Screening films with (110) faces that contain selenium by electron affinity

Among 16 films with (110) faces that contain selenium, we look for one whose electron affinity is 1.69 eV, to within 0.06 eV. Each candidate is calculated in turn with PBEsol, using VASP.

Previous calculations provide the band gap for all candidates. They are shown in the table that follows.

```
candidate        crystal structure                     film  band gap (eV)
Hg2SeS(110)                 Pmc2_1                    7.4 Å            0.6
Hg5Se2S3(110)                    –  10 Å, Se at the surface            0.4
Zn3Se2O(110)                     –   12 Å, O at the surface            0.4
HgSe(110)              zinc blende                   10.9 Å            0.3
Pb4TeSe2S(110)                P4mm                    6.1 Å            1.0
Cd2SeS(110)                      –    9 Å, S at the surface            1.4
Pb5Te2Se3(110)                C2/m                    8.3 Å            0.9
Cd3TeSe2(110)               Cmc2_1                    8.7 Å            1.5
Pb2SeS(110)                   P4mm                   12.3 Å            1.0
SnSe(110)                        –   8 Å, Se at the surface            0.6
CsKSe(110)            half-Heusler                   14.2 Å            1.7
HfTiSe4(110)              I4_1/amd                    6.2 Å            0.9
GaCuSe2(110)                 I-42d                   17.7 Å            0.7
GaAgSe2(110)                 I-42d                    8.4 Å            1.4
Cd5Se2S3(110)                    –  10 Å, Se at the surface            1.4
GaInTl2Se4(110)               P2/m                    6.8 Å            1.2
```

In earlier results for films with (110) faces that contain selenium, the crystals whose band gap is larger mostly have an electron affinity that is smaller. This trend guides the choice.

The search starts with Pb5Te2Se3(110). Its electron affinity is 3.81 eV.

To bring the value down, we move to a larger band gap and take CsKSe(110), at 1.7 eV. The calculation gives 1.72 eV.

This crystal satisfies the search, which ends here after two runs.